In this example we have 14 crystals of three elements and want to find one whose minimum direct gap is 1.9 eV, within 0.1 eV. The minimum direct gap is calculated for one candidate at a time, using AM05 in VASP. The geometry of each crystal was taken from a previous relaxation, which used PBEsol as its method. Before calculating anything, we collect the known mean atomic mass of every candidate in a table.

```
candidate          mean atomic mass (u)
GaBO3 (R-3c)                       25.7
TaSbO5 (Pm)                        54.7
CdPbTe2 (Cm)                      143.7
CdPb2Te3 (C2)                     151.6
HfSi5N8 (I-4)                      30.8
Ga3AlAs4 (P3m1)                    67.0
Si4GeSn (Cm)                       50.6
Al2AsP (P3m1)                      40.0
Si3Ge3N8 (Pm)                      29.6
Si5GeN8 (R-3m)                     23.2
NaNbS2 (P6_3/mmc)                  45.0
Pb3SeS2 (P-3m1)                   127.4
K3GaF6 (Fm-3m)                     30.1
MgN2O6 (Pa-3)                      16.5
```

Earlier work on crystals of three elements shows a trend that helps here, since a higher mean atomic mass tends to come with a smaller minimum direct gap. Following this trend, we can pick the next candidate more sensibly. To get started, we calculate CdPbTe2 and obtain 1.3 eV. Since the result is too low, the next candidate should have a lower mean atomic mass. Pb3SeS2, at 127.4 u, gives 0.3 eV. Contrary to the rule, Pb3SeS2 takes us further from the target. Clearly the mean atomic mass alone does not decide the outcome, so we carry on. To bring the value up toward the target, we pick a crystal with a lower mean atomic mass, namely Ga3AlAs4 with 67.0 u. It yields 0.6 eV. That falls short of the target, so we move to a lower mean atomic mass and calculate HfSi5N8 (30.8 u). The result is 3.4 eV. Estimate by straight line: mean atomic mass ≈ 50.2 u. Next Si4GeSn (50.6 u): 0.6 eV. A linear estimate from the last two results gives a mean atomic mass of about 41.4 u. The closest remaining candidate is Al2AsP, at 40.0 u. The result is 1.9 eV. This crystal therefore meets the target of 1.9 eV within the tolerance, and the search stops after six runs.